Among 10 crystals that contain iodine, we search for one with a density of 6.95 g/cm³, within 0.09 g/cm³. Candidates are calculated one at a time with PBEsol in Quantum ESPRESSO 7.5. The table lists the known mean atomic mass of every candidate.

```json
[
  {"candidate": "Ni2PI", "structure": "P3m1", "mean atomic mass (u)": 69},
  {"candidate": "LaI3", "structure": "P6_3/m", "mean atomic mass (u)": 130},
  {"candidate": "Cd2PI", "structure": "R3m", "mean atomic mass (u)": 96},
  {"candidate": "RbBaI3", "structure": "Pnma", "mean atomic mass (u)": 121},
  {"candidate": "LiIO4", "structure": "I4_1/a", "mean atomic mass (u)": 33},
  {"candidate": "Li6MgI8", "structure": "Fm-3m", "mean atomic mass (u)": 72},
  {"candidate": "KIO4", "structure": "I4_1/a", "mean atomic mass (u)": 38},
  {"candidate": "NaI", "structure": "rock salt", "mean atomic mass (u)": 75},
  {"candidate": "AgHgTeI", "structure": "Pmma", "mean atomic mass (u)": 141},
  {"candidate": "NaIO4", "structure": "I4_1/a", "mean atomic mass (u)": 36}
]
```

For crystals that contain iodine, earlier results show mean atomic masses and densities rising together in most cases, and the choice of candidates follows this.

1. NaI comes first and gives 3.78 g/cm³.
2. The value is below the target. A candidate with a higher mean atomic mass, AgHgTeI at 141 u, gives 6.89 g/cm³.

This is within tolerance of the target, 6.95 g/cm³, so this crystal is the one sought. The search took two runs.